The task was to find the pressure at which the mean nearest-neighbour distance of MgZnCd2S4 (Pmmm) reached 2.62 Å, within 0.01 Å. This was answered with calculations using r2SCAN in the unnamed code. The available settings were 0, 3, 6 and 9 GPa, and no runs were made at other values.

The first run, at 0 GPa, gave 2.64 Å. So far the value had been too high. It is established that pressure usually brings the atoms closer together, so 3 GPa was chosen for the next run, and it gave 2.61 Å. At 3 GPa, the value of 2.61 Å met the target of 2.62 Å. In total, two runs were needed.